### Which of the crystals of three elements meets a target mean nearest-neighbour distance?

This study searches 11 crystals of three elements for a mean nearest-neighbour distance of 2.75 Å within 0.04 Å. Each candidate is evaluated in turn with PBEsol as implemented in GPAW 26.7.0.

The mean atomic mass, already known for every candidate, is listed below.

```
candidate     structure  mean atomic mass (u)
LaNi2Si3         P6/mmm                    57
SrTiO3             Amm2                    37
LiAlH4           I4_1/a                     6
TiTaSi2            R-3m                    71
LiAuSb           P4/nmm                   109
Ba3LaBi2           Immm                   161
LuAgSe2      P2_12_12_1                   110
LaOF       half-Heusler                    58
K7NaS4            P-43m                    35
WMoS6              P4mm                    59
BaLi2Ga2         I4/mmm                    58
```

The choice of candidates is guided by the observation, from earlier results for crystals of three elements, that a higher mean atomic mass tends to coincide with a larger mean nearest-neighbour distance.

For the first candidate, WMoS6, the calculated mean nearest-neighbour distance is 2.21 Å.

Since the result lies below the target, the next candidate should have a higher mean atomic mass. The choice is LiAuSb (109 u), giving 2.77 Å.

The result agrees with 2.75 Å within the tolerance, so this crystal is the one sought.